# Screening crystals of space group P6/mmm for a target density

The question is which of 9 crystals of space group P6/mmm has a density of 12.9 g/cm³, within 0.2 g/cm³. The density is calculated with LDA in the unnamed plane-wave code, one candidate after the other. Each candidate's mean atomic mass is already known. It is listed below.

| candidate | mean atomic mass (u) |
|---|---|
| NaHg2 | 141.39 |
| CrB2 | 24.54 |
| RhPb | 155.06 |
| Re | 186.21 |
| CoSn | 88.82 |
| Se | 78.97 |
| Ag2Br | 98.55 |
| Cd | 112.41 |
| V | 50.94 |

The choice follows a trend seen in earlier results for crystals of space group P6/mmm. When the mean atomic mass is higher, the density is mostly higher too.

1. Candidate 1 is CoSn, with a result of 9.3 g/cm³.
2. This falls short. The next candidate, NaHg2, has a higher mean atomic mass of 141.39 u. Its result is 10.7 g/cm³.
3. This is too low. So a crystal with a higher mean atomic mass is next: RhPb, with 155.06 u. It gives 12.8 g/cm³.

This crystal meets the target of 12.9 g/cm³. The search ends here.